We search for the strain along [0001] under uniaxial stress that gives ScFeBi2O6 (R3) a uniaxial stress of 0.966 GPa within 0.200 GPa. The uniaxial stress is calculated with PET-OMat-S in UPET. Only the settings -1.5, -0.75, +0.75 and +1.5 % are available for calculation.

The search starts at -1.5 %, which gives -1.979 GPa. The last result was too low. The relevant physical fact is that more stretching needs more tensile stress. Accordingly, -0.75 % was chosen next. This run gave -1.011 GPa. Drawing a straight line through the last two runs gives about +0.78 %. At +0.75 %, the nearest available setting, the result is 0.856 GPa. The target is met within the tolerance. The search ends with this run.